Crystals that contain silver: selection by minimum direct gap

Goal: among 12 crystals that contain silver, find one with a minimum direct gap of 0.91 eV, within 0.10 eV. Minimum direct gap is calculated one candidate at a time with PBE in CP2K.

Formation energy of the candidates, from earlier calculations:

```
candidate  structure  formation energy (eV/atom)
Li4AgBr5        R-3m                     -1.3982
LaAgO2          R-3m                     -2.1447
KZrAgS3         Cmcm                     -1.1591
GaInAg2O4       P2/m                     -1.0731
KAgBr2         P-3m1                     -1.1035
GaAgTe2        I-42d                     -0.2869
InAg7O4         P2/m                     -0.1432
LiAgH2        Pmn2_1                     -0.1202
Li4AgCl5        R-3m                     -1.5937
AgBS2          I-42d                     -0.2569
Ag6TeSCl2         C2                     -0.1993
Ag4GeCS6          Cm                     -0.0184
```

For crystals that contain silver, a higher formation energy has mostly gone with a smaller minimum direct gap in earlier results. That trend steers the selection.

1. First candidate: GaInAg2O4. Minimum direct gap: 0.25 eV.
2. Result too low. Next candidate Li4AgBr5, formation energy -1.3982 eV/atom, lower than before. Result 2.87 eV.
3. Straight-line estimate for formation energy: -1.1550 eV/atom. Of the remaining crystals, KZrAgS3 (-1.1591 eV/atom) comes closest. Result 0.88 eV.

Target met. This crystal ends the search after three runs.